Aim: find the biaxial strain in the (0001) plane at which Ti (hcp) has a density of 4.690 g/cm³, within 0.009 g/cm³. Method: PBEsol, run in the unnamed plane-wave code. No setting other than -1.6, -0.8, 0, +0.8 and +1.6 % can be run.

A first run is made at 0 %. It gives 4.752 g/cm³. So far the result is too high. It is known that stretching a crystal usually lowers its density. The search therefore moves to +0.8 %, which gives 4.710 g/cm³. Still short of the target, so the search continues in the same direction to +1.6 %, giving 4.665 g/cm³. The results for +0.8 % and +1.6 % lie on either side of 4.690 g/cm³. These are adjacent settings, so there is nothing left to try, and neither is within the tolerance. Of the two, +0.8 % comes closer with 4.710 g/cm³. Interpolating linearly gives about +1.16 % for the target.